Target: a lattice parameter c of 2.87 Å for Si3N4 (P6_3/m), within 0.01 Å. Variable: pressure. Method: RPBE in Quantum ESPRESSO 7.5. The set of possible settings is fixed. It consists of 0, 5, 10 and 20 GPa.

First run: 0 GPa, giving 2.93 Å.

Because pressure usually shortens the lattice parameters and the current value is too high, the next setting to try is 10 GPa. This yields 2.90 Å.

Draw a straight line through the last two results. It meets the target at roughly 20.0 GPa. Next run: 20 GPa, giving 2.87 Å.

The target was 2.87 Å. This result is within the tolerance, so the search ends.